## On the choice of strain along [111] under uniaxial stress that gives CaSO4 (F-43m) a desired volume per atom

The question here is at which strain along [111] under uniaxial stress the volume per atom of CaSO4 (F-43m) reaches 25.46 Å³, within 0.01 Å³, and calculations with r2SCAN in the unnamed plane-wave code are used to answer it. At our disposal are runs at the settings -2, -1, 0, +1 and +2 % and at no others, and it is within this set that the answer has to be found.

The search opens with a run at 0 %, which gives 25.42 Å³.

It is known that stretching a crystal usually gives it more volume. With the current value too low, this fixes the side on which the search must continue, and the run with +1 % returned 25.46 Å³. The value is within the tolerance, so the search stops at this point.